We look for a crystal with an elastic constant C12 of 170 GPa, give or take 5 GPa, among 12 crystals of space group P-6m2. Each candidate is calculated in turn with MACE-MPA-0 in MACE.

For each candidate, the volume per atom from earlier calculations is listed here.

| candidate | volume per atom (Å³) |
|---|---|
| LiAl7 | 16.43 |
| MnZnSe2 | 23.70 |
| HfTiCN | 11.15 |
| TiNb4C2N3 | 11.08 |
| Cs3ICl2 | 48.31 |
| Ti12Zn2TlSn | 17.27 |
| GaInBi2Se6 | 29.28 |
| Ni3AgBi | 16.51 |
| MnBC | 8.10 |
| TbCdAs | 23.22 |
| Ni6WMo | 11.97 |
| Cu3Pd3Sn2 | 15.65 |

In crystals of space group P-6m2, as earlier results show, the elastic constant C12 mostly decreases as the volume per atom becomes larger. This served as our guide in the search.

The first candidate is Cu3Pd3Sn2, and its elastic constant C12 comes out as 86 GPa.

To bring the value up, we take MnBC, which has a smaller volume per atom (8.10 Å³). This gives 173 GPa.

This is within the tolerance of the target value, so this crystal is the one we wanted and no further candidates need to be checked.